This page records a search among 10 crystals that contain zinc for a Young's modulus of 78 GPa (tolerance 6 GPa). Calculations were done one by one with MACE-MPA-0 in MACE.

The table below gives the volume per atom of each candidate, taken from earlier calculations.

```
candidate             volume per atom (Å³)
MgZn5Se6 (P3m1)                       24.3
MgZn2HgO4 (Ima2)                      14.4
Mn6Zn2BN (P4/mmm)                     11.5
ZnAlGaSe4 (I-4)                       25.2
Mg3ZnTeS3 (Amm2)                      24.9
Mg6ZnCdO8 (C2/m)                      10.2
Mg2ZnCdAgAu (P3m1)                    18.8
Ca3ZnO4 (R-3m)                        13.0
ZnSiSbP (I2_12_12_1)                  23.5
Zn4Cd3HgSe8 (R3m)                     26.9
```

For crystals that contain zinc, earlier results point to a pattern: a larger volume per atom usually comes with a lower Young's modulus. That is what I went by here.

1. For MgZn5Se6, the first one I calculated, the Young's modulus is 63 GPa.
2. Below the target, so I went to a smaller volume per atom. Mg2ZnCdAgAu (18.8 Å³) gives 38 GPa.
3. The result for Mg2ZnCdAgAu moved away from the target, against the rule of thumb, so volume per atom is not all that counts. I continued the search. Since the result is below the target, I picked MgZn2HgO4, with a smaller volume per atom of 14.4 Å³. Its result is 74 GPa.

This is the crystal I was looking for, so the search ends here.